# Which pressure gives La2O3 (P-3m1) the density we want

This search looks for the pressure that gives La2O3 (P-3m1) a density of 6.870 g/cm³, within 0.030 g/cm³. All runs use PBEsol in VASP. Runs can only be done at the following settings: 0, 2.5, 5, 7.5 and 10 GPa.

Starting at 7.5 GPa, we get 7.192 g/cm³. Given that pressure raises the density, and with the last value too high, the search moves on to 2.5 GPa. That run gives 6.929 g/cm³.

Right direction, but still short of the target. We continue to 0 GPa and get 6.788 g/cm³. Neither 0 GPa nor 2.5 GPa gets within the tolerance, even though the target of 6.870 g/cm³ lies between their results and no other setting sits between them. 2.5 GPa comes closest with 6.929 g/cm³. Drawing a straight line between the two results gives about 1.5 GPa for the target.

Below is the complete run log for this search, in the order the runs were made.

| pressure (GPa) | density (g/cm³) |
|---|---|
| 7.5 | 7.192 |
| 2.5 | 6.929 |
| 0 | 6.788 |